Reaching a target heat capacity at 300 K for LuN (rock salt) by adjusting the share of Lu replaced by Ti

The target is a heat capacity at 300 K of 18.6 J/(K·mol of atoms) for LuN (rock salt). A deviation of up to 0.1 J/(K·mol of atoms) is acceptable. We change the share of Lu replaced by Ti and calculate with PBEsol in VASP. Keep in mind that only a few settings are available. They are 0, 50, 75 and 100 %.

We begin at 0 %. The first run gives 20.9 J/(K·mol of atoms). The first run sat at one end of the range of settings, and its result came out too high. That leaves settings on one side only. The next run, at 50 %, gives 20.5 J/(K·mol of atoms). The result got closer to the target. It still has not reached it. We go on to 75 % and get 19.8 J/(K·mol of atoms). The last step went the right way. It did not go far enough. So we continue to 100 %, which gives 18.6 J/(K·mol of atoms). We are done. The run at 100 % gives 18.6 J/(K·mol of atoms), close enough to 18.6 J/(K·mol of atoms). In total we needed four runs.